The question is at which strain along [11-20] under uniaxial stress the volume per atom of GaInTeSe (P-6m2) reaches 29.94 Å³, within 0.03 Å³. Calculations with PBE+D3(BJ) in GPAW answer it. Runs are available only at 0, +1.2, +2.4 and +3.6 %.

Run one is at 0 % and gives 29.58 Å³.
The last result was too low. The next setting was chosen on the side indicated by a known effect. That effect is that stretching a crystal usually gives it more volume. With +1.2 %, the value is 29.75 Å³.
A linear estimate from the last two runs puts the target near +2.5 %. The closest setting is +2.4 %, which gives 29.92 Å³.
This is within the tolerance of the target, so the search stops.